**Which of the crystals that contain bismuth has the wanted transverse speed of sound?**

Our goal is a transverse speed of sound of 3.79 km/s, within 0.03 km/s, among 11 crystals that contain bismuth. We compute the transverse speed of sound of one candidate after another with SevenNet-0 in SevenNet 0.13.0. The next table collects the volume per atom for each candidate, as found in earlier calculations.

| candidate | volume per atom (Å³) |
|---|---|
| YBiO3 (P-3m1) | 14.8 |
| LaAl2BiO6 (P4/mmm) | 10.9 |
| AlGa3Bi2As2 (Cm) | 28.2 |
| Li3LaBiP (P3m1) | 21.3 |
| CaLaBi (I4/mmm) | 33.6 |
| GaBi3O6 (R3) | 14.9 |
| GdPtBi (P4_2/mmc) | 26.7 |
| MgCuBi (half-Heusler) | 22.4 |
| HoPtBi (P4_2/mmc) | 25.9 |
| La4BiSb (I4mm) | 33.7 |
| AlB2BiO6 (C2) | 14.7 |

Earlier results on crystals that contain bismuth point to a trend: where the volume per atom is larger, the transverse speed of sound is mostly lower. This trend guides the choice. We begin the search with GaBi3O6 and obtain 1.43 km/s. Since the value lies below the target, we move to a smaller volume per atom and take LaAl2BiO6, at 10.9 Å³. It yields 3.78 km/s. The result lies within the tolerance of the target, which makes this the crystal we seek.